# Candidates among sheets that contain titanium for a required energy above the bulk

The question is which of 15 sheets that contain titanium has an energy above the bulk of 0.29 J/m², within 0.01 J/m². Candidates were calculated one after another with PBE+D3(BJ) using VASP. The candidates are listed below together with their mean nearest-neighbour distance, as determined in earlier calculations.

```
candidate,form,mean nearest-neighbour distance (Å)
ZrHfTiSe6,2 layers,2.611
TiBrN,single layer,2.201
TiZnCl2O2,single layer,2.095
TiPt2Se4S2,single layer,2.438
TiBr3,2 layers,2.543
HfTiAs2Br2,2 layers,2.592
TiTeS,single layer,2.525
HfTiSe2S2,2 layers,2.494
ZrHf2TiBr4N4,single layer,2.273
HfTiN2Cl2,single layer,2.205
TiMo3Te8,2 layers,2.730
TiSn4S10,single layer,2.534
TiSn2S6,2 layers,2.499
ZrTi3N4Cl4,single layer,2.165
HfTiSe3S,single layer,2.531
```

In the search, use was made of the tendency, seen in earlier results for sheets that contain titanium, of a larger mean nearest-neighbour distance to go mostly with a higher energy above the bulk.

1. The calculation for HfTiSe2S2, taken first, gave 0.49 J/m².
2. A crystal with a smaller mean nearest-neighbour distance was needed after this high value, and TiBrN, at 2.201 Å, was calculated, giving 0.29 J/m².

The result matches the target of 0.29 J/m², and the search among the crystals was ended.